We want the volume per atom of CrSb2 (Pnn2) to be 22.416 Å³, give or take 0.100 Å³. The setting we change is the biaxial strain in the (010) plane. Each run is a PET-OMat-S calculation in UPET. Only a fixed set of settings can be run: -3, -1.5, 0, +1.5 and +3 %.

First run: at 0 %, we get 23.731 Å³. With the value too high, we look to what we know: stretching a crystal usually gives it more volume. This points to -3 %, which gives 22.480 Å³. This is close enough to the target of 22.416 Å³, and we stop after two runs.